How the pressure must be set to reach the wanted band gap in K6CrIrF12 (R-3m)

Task: determine the pressure for which the band gap of K6CrIrF12 (R-3m) equals 2.22 eV to within 0.01 eV, using LDA calculations in GPAW. The geometries used here come from relaxations with PBE. The available settings are 0, 2, 4 and 8 GPa. Runs cannot be performed anywhere else.

We start at 0 GPa and obtain 2.06 eV.

Since the first run was already at an end of the range and came out too low, all remaining settings lie on one side. 4 GPa is next and gives 2.22 eV. The result agrees with the target of 2.22 eV within the tolerance, so no further runs are needed.